Screening crystals of space group P3m1 for a given effective hole mass

The aim here is to find, among 11 crystals of space group P3m1, one with an effective hole mass of 0.46 mₑ to within 0.07 mₑ. Each candidate is calculated in turn using PBE in CP2K. The geometries were taken from an earlier relaxation carried out with r2SCAN. The minimum direct gap of every candidate is already known from earlier calculations. The table below collects these values.

| candidate | minimum direct gap (eV) |
|---|---|
| Mg2Cd4Se3S3 | 1.1 |
| Si2GeSnO8 | 3.0 |
| Si2GePbO8 | 1.3 |
| GaInBN3 | 1.0 |
| Ge2SnTe2Se | 0.6 |
| ZrSi2GeO8 | 4.1 |
| ZrHfTiO6 | 2.1 |
| Sc2InBN4 | 1.1 |
| AlBP2 | 0.9 |
| GaB2PN2 | 0.8 |
| YGaBN3 | 1.7 |

Earlier work on crystals of space group P3m1 suggests a helpful rule for them: where the minimum direct gap is larger, the effective hole mass is mostly larger as well. This guides the choice.

First up is GaB2PN2, which gives 0.38 mₑ. The value falls short, so we move to AlBP2, with a larger minimum direct gap of 0.9 eV, and obtain 0.43 mₑ. This is the crystal we were looking for, so the search stops here.